### Which biaxial strain in the (001) plane gives GaAlP2 (P-4m2) the wanted band gap

The goal is the biaxial strain in the (001) plane at which GaAlP2 (P-4m2) has a band gap of 1.72 eV, to within 0.01 eV. Runs use RPBE in GPAW. Runs are restricted to 0, +0.5, +1 and +1.5 %, and no other settings can be requested.

At 0 %, the calculation gives 1.77 eV.

+1 % is tried next and gives 1.67 eV. It was the only direction left, because the first run used an extreme setting and its value was too high.

A straight line through the last two runs reaches the target at about +0.50 %. The nearest available setting is +0.5 %, which gives 1.72 eV.

This matches the target of 1.72 eV within tolerance. The search stops after three runs.

The runs discussed on this page are summarised in the table below, in the order they were made.

| strain (%) | band gap (eV) |
|---|---|
| 0 | 1.77 |
| 1 | 1.67 |
| 0.5 | 1.72 |